## Selecting from crystals of space group P4mm by minimum direct gap

We have 11 crystals of space group P4mm and want one with a minimum direct gap of 1.6 eV, give or take 0.1 eV. The minimum direct gap is obtained from rev-vdW-DF2 calculations in VASP, for one candidate after another. Earlier calculations give the following values of formation energy for the candidates.

```
candidate,formation energy (eV/atom)
MgSnSe2,-0.60
Ti2GePbO6,-2.45
MgSn5S6,-0.58
Ge4TeSe3,-0.20
Mg3CdS4,-0.91
MgTiS3,-1.16
AlSbO3,-2.27
ZnSn2O3,-1.33
Mg4Te3Se,-0.88
CuSn2SbCl8,-0.78
ZnPb2O3,-1.20
```

Among crystals of space group P4mm, a higher formation energy has mostly gone together with a smaller minimum direct gap in earlier results, and we use this to choose.

For the first candidate, MgSnSe2, the calculation gives 0.5 eV.

The value is below the target, so we turn to a crystal with a lower formation energy. For ZnSn2O3, at -1.33 eV/atom, the result is 1.6 eV.

This is the crystal we were looking for, and the search ends here.